Target: a bulk modulus of 124.45 GPa, within 3.00 GPa, among 10 crystals that contain cadmium. Method: MACE-MPA-0 in MACE, one candidate per run. Earlier calculations give the mean nearest-neighbour distance for every candidate, as the following table shows.

```
candidate     structure  mean nearest-neighbour distance (Å)
CdCu2GeSe2S2         C2                                 2.37
Li4Cd2SiGeO8         Pm                                 1.85
V2Cd2O7            C2/m                                 1.84
CdSnAs2           I-42d                                 2.67
Cs2Cd3SeN2       P6/mmm                                 2.62
Al2Cd3SnO8           Cm                                 2.00
HfCdB2O6            R-3                                 1.56
Cd2SeSO8             Pm                                 1.70
Cd7Se2S5            R3m                                 2.60
Cd4Te2SeS          Pmm2                                 2.70
```

Earlier results for crystals that contain cadmium show that those with a larger mean nearest-neighbour distance mostly have a lower bulk modulus. This guides the choice of the next candidate.

The first run is for CdCu2GeSe2S2 and gives 58.85 GPa. Since the value is too low, the next crystal should have a smaller mean nearest-neighbour distance. The choice is HfCdB2O6, at 1.56 Å, and it yields 125.03 GPa. That is within the tolerance, so this is the crystal the search was meant to find.